The question is which of 12 crystals that contain boron has a density of 2.3 g/cm³, within 0.1 g/cm³. I calculated the density one candidate at a time with vdW-DF-cx in SIESTA 5.4.2.

I started from the mean atomic mass, which is known for all candidates:

```
candidate,structure,mean atomic mass (u)
AlBSb2,P-4m2,70
SnB4C2,R3m,27
BSbN2,P-6m2,40
AlBN2,Amm2,16
GaBN2,P-6m2,27
AlBSbN,Cm,43
InBP2,R3m,47
GaBSbN,P-6m2,54
BN,P6_3/mmc,12
Al3B5N8,Pmm2,15
AlGaB2N4,Amm2,22
B4AsPN2,P-42m,22
```

Among crystals that contain boron, a higher mean atomic mass has mostly gone with a higher density in earlier results. I relied on that when picking candidates.

The first candidate is B4AsPN2, and its density comes out as 4.0 g/cm³.

With the value too high, the next candidate is BN, with a lower mean atomic mass (12 u). It yields 2.4 g/cm³.

So this is the crystal I was looking for.